# Screening crystals that contain magnesium for a chosen minimum direct gap

We have 9 crystals that contain magnesium, and we want the one whose minimum direct gap comes to 6.9 eV, give or take 0.1 eV. Each candidate gets its own PBE calculation in SIESTA. The crystal structures were relaxed beforehand with PBEsol, and these calculations start from those structures.

For every candidate we already know the mean atomic mass, listed below.

| candidate | mean atomic mass (u) |
|---|---|
| CaMg2Sb2 (P-3m1) | 66.4 |
| Sr2MgMoO6 (Fm-3m) | 39.1 |
| Mg4CdO5 (Cm) | 29.0 |
| Mg2Zn3SeS4 (R3m) | 45.2 |
| MgZnHgTe3 (P3m1) | 112.2 |
| MgTiAu2Ge2 (R3m) | 101.9 |
| MgSc4ZnSe8 (F-43m) | 64.4 |
| MgZn4O5 (I-4) | 36.6 |
| NaMgF3 (Pnma) | 20.9 |

Earlier results give a useful rule for crystals that contain magnesium: where the mean atomic mass is higher, the minimum direct gap is mostly smaller. We let this guide the choice.

First up is CaMg2Sb2, with a minimum direct gap of 1.4 eV. As the result falls short of the target, NaMgF3, with a lower mean atomic mass of 20.9 u, is calculated next and gives 6.9 eV. This result is close enough to 6.9 eV, which makes it the crystal we were after.